### Screening films that contain indium for a specified ionisation energy

Among 14 films that contain indium, an ionisation energy of 4.452 eV, within 0.070 eV, is sought. Each candidate is calculated in turn with PBEsol in the unnamed code.

The band gap of each candidate, known from earlier calculations, is listed below.

| candidate | crystal structure | film | band gap (eV) |
|---|---|---|---|
| InP(110) | zinc blende | 10.4 Å | 0.996 |
| Al2In3As5(11-20) | R3m | 8.4 Å | 1.079 |
| In3BiS6(010) | P2_1/m | 3.9 Å | 1.807 |
| MgGaInO4(11-20) | R3m | 8.4 Å | 1.823 |
| GaInBiAs(11-20) | R3m | 13.2 Å | 0.278 |
| Al2In2PN3(010) | Cm | 7.0 Å | 1.068 |
| In5As4P(100) | I-4 | 4.8 Å | 0.328 |
| Sc5Al5In10Sb4N16(010) | – | 8 Å, Sb at the surface | 0.920 |
| AlInP2(11-20) | P3m1 | 18.0 Å | 1.245 |
| In2CuAgS4(100) | I-4 | 11.2 Å | 0.989 |
| AlIn2Sb2As(11-20) | P3m1 | 4.4 Å | 1.337 |
| ScInN2(10-10) | R-3m | 3.8 Å | 0.439 |
| InTlS2(100) | I4/mcm | 15.5 Å | 0.869 |
| ScAl2InO6(010) | P2_1/c | 7.7 Å | 2.376 |

Within films that contain indium, earlier results show band gap and ionisation energy mostly rising together, a larger band gap with a higher ionisation energy. This guides the search.

In3BiS6(010) is calculated first and gives 6.144 eV.

This is too high, so the next candidate has a smaller band gap: GaInBiAs(11-20), with 0.278 eV. It gives 4.387 eV.

The result is within the tolerance. This crystal is the one sought, found after two runs.